Finding the biaxial strain in the (0001) plane that gives AlMo3C2 (P6_3/mmc) the right in-plane stress

The aim here is to find the biaxial strain in the (0001) plane at which the in-plane stress of AlMo3C2 (P6_3/mmc) reaches 4.66 GPa, within 0.90 GPa. Calculations with r2SCAN in VASP provide the answer. Runs are available at -2.4, -1.2, +1.2 and +2.4 % and at no other settings.

Starting at −1.2 %, the calculation returns −4.29 GPa. It is known that more stretching needs more tensile stress. Since the value found so far is too low, the search shifts accordingly to +2.4 %, where the result is 8.31 GPa. On a linear estimate, the target lies at about +1.4 %. The nearest setting that can be used is +1.2 %, and it gives 4.47 GPa. That is within the tolerance, so the search ends there, after three runs.